This section seeks, among 10 crystals of space group P4/mmm, one whose elastic constant C13 is 194 GPa within 5 GPa. Each candidate is calculated in turn with PBEsol in the unnamed code. Values of the formation energy, known from earlier calculations, are collected below for all candidates.

```
candidate    formation energy (eV/atom)
TiTa4Mo5                          -0.16
Ti2AlW                            -0.29
Pt2WMo                            -0.25
Ta2RuW                            -0.27
Ba2ScSbO6                         -2.70
AlMo3                              0.02
NaLaPb2O6                         -1.57
Ti4Al3CoCu8                       -0.13
Mn6AlNiC2                         -0.08
TiCrCN                            -0.84
```

The choice of the next candidate draws on earlier results for crystals of space group P4/mmm: there, a higher formation energy mostly accompanies a higher elastic constant C13.

1. With TiTa4Mo5 as the first candidate, the result is 173 GPa.
2. To bring the value up, the next candidate is AlMo3, whose formation energy is higher at 0.02 eV/atom. The result is 191 GPa.

This crystal is therefore the one that was sought.